A series of Stillinger-Weber calculations in LAMMPS was undertaken to establish the share of Zn replaced by Cd at which the Debye temperature of Zn4TeSe2S (P-42m) lies within 2.0 K of 252.8 K. The runs are restricted to 25, 50, 75 and 100 %, and no other settings are available.

The initial run was made at 50 % and produced 268.7 K. The result lies above the target. Since one run alone does not indicate the direction of change, a further calculation was performed at 25 %. It gave 281.5 K.

A straight line through the last two runs reaches the target at about 81 %. The nearest available setting is 75 %, which gave 258.8 K. As the last step did not go far enough, though in the right direction, the next setting was 100 %. It produced 248.5 K. No setting was found. The settings 75 % and 100 % are neighbours, and their results enclose the target of 252.8 K, but each lies outside the tolerance. The result of 100 %, 248.5 K, is the closer one. By linear interpolation, the target corresponds to approximately 90 %.